Among 12 crystals of 5 elements, a crystal with an effective hole mass of 1.79 mₑ, within 0.08 mₑ, is sought. Candidates are calculated one after another with LAK, using VASP. Prior to these calculations, the structures had been relaxed with PBEsol. The band gap of each candidate is known from earlier calculations and is listed below.

| candidate | band gap (eV) |
|---|---|
| CrH12IN4Cl2 (C2/m) | 3.079 |
| Tl2CuAgSn4P8 (C2) | 0.376 |
| HfTiSnPbO6 (F-43m) | 2.672 |
| ZrHfTiSiO8 (Imm2) | 2.853 |
| MgCd3Te2SeS (Pmm2) | 1.533 |
| LiHfTiBiO6 (R3) | 3.187 |
| Li4Sc2BiSbS8 (P-1) | 1.474 |
| La8TeSe2SO8 (C2/m) | 2.653 |
| HfTiSn2Pb4O12 (I4mm) | 2.970 |
| BaSrZrTiO6 (Pmm2) | 2.974 |
| BaHfTiSnO6 (F-43m) | 2.829 |
| KSrHfBiO6 (P4_2/mmc) | 1.061 |

Among crystals of 5 elements, earlier results indicate that a larger band gap mostly goes with a larger effective hole mass. The search uses this as a guide.

Beginning with Tl2CuAgSn4P8, the calculation yields an effective hole mass of 0.11 mₑ. Since the value falls short of the target, the next candidate should have a larger band gap. The calculation for MgCd3Te2SeS, whose band gap is 1.533 eV, gives 0.55 mₑ. As the value is too low, a candidate with a larger band gap is selected, namely BaHfTiSnO6, with 2.829 eV. Its result is 0.87 mₑ. To bring the result up, a candidate with a larger band gap is needed. The next calculation is for LiHfTiBiO6, with a band gap of 3.187 eV, and gives 2.41 mₑ. From the last two results, a straight line gives a band gap of about 3.043 eV as the estimate for the target. The candidate closest to it among those remaining is CrH12IN4Cl2 (3.079 eV), for which the calculation gives 3.38 mₑ. The result for CrH12IN4Cl2 departs from the expected trend and lies further from the target. This indicates that the band gap alone does not govern the outcome. The search proceeds nonetheless. Since the value exceeds the target, the next candidate should have a smaller band gap. The calculation for ZrHfTiSiO8, whose band gap is 2.853 eV, gives 1.80 mₑ. The crystal thus meets the target of 1.79 mₑ, and the search concludes.